The target for NaCuO (I4/mmm) is a minimum direct gap of 1.372 eV, within 0.005 eV. The setting to find is the biaxial strain in the (100) plane, and PBE calculations in GPAW 26.7.0 are used for it. Only a fixed set of settings can be run here: -4.5, -3, -1.5 and 0 %.

We start at 0 % and get 1.395 eV. We started at the end of the range, and the result came out too high. That leaves settings on one side only. Next is −3 %, which gives 1.338 eV. The linear estimate from the last two runs is about −1.2 %. The closest available setting is −1.5 %, and it gives 1.370 eV. Good enough. The search is finished.